The question is at which biaxial strain in the (001) plane the volume per atom of ZrHf3N4 (Cmmm) reaches 11.938 Å³, within 0.020 Å³. I answer it with PBE calculations in VASP. I can run the calculations only at the following settings: -1, 0, +1 and +2 %.

My first calculation is at +2 %, with a result of 12.092 Å³. The result so far is too high. Since stretching a crystal usually gives it more volume, I move to 0 %, which gives 11.782 Å³. From a straight line through the last two results, I expect the target near +1.0 %. At +1 %, the nearest setting I can use, the result is 11.936 Å³. This is close enough to 11.938 Å³, so no further run is needed.